### A search of crystals of three elements for a specified minimum direct gap

We sought, among 10 crystals of three elements, a crystal with a minimum direct gap of 2.484 eV to within 0.040 eV. Candidates were calculated one after another with PBEsol using Quantum ESPRESSO 7.5. For each candidate, the mean nearest-neighbour distance is already available from earlier calculations and is given in the table below.

```
candidate          mean nearest-neighbour distance (Å)
Ta2Pb2O7 (Fd-3m)                                  2.08
RbNaS (P4/nmm)                                    2.98
Hf2SN2 (P6_3/mmc)                                 2.24
Ca2HN (P-3m1)                                     2.44
In4PbI6 (Pbam)                                    3.25
Zr3HfO8 (Pmm2)                                    2.07
Rb2Zr2O5 (P4/mmm)                                 2.23
HfTiO4 (P-42_1m)                                  1.97
SrZrN2 (R-3m)                                     2.35
Na2BeO2 (I4/mmm)                                  1.80
```

The choice of candidates was guided by earlier results for crystals of three elements, in which a larger mean nearest-neighbour distance mostly goes with a smaller minimum direct gap.

1. The calculation for Rb2Zr2O5, taken first, gives 1.941 eV.
2. With the value below the target, the search moved to HfTiO4, a crystal with a smaller mean nearest-neighbour distance (1.97 Å), which gives 2.490 eV.

This agrees with the target of 2.484 eV within the tolerance, so this crystal is the one sought, identified after two runs.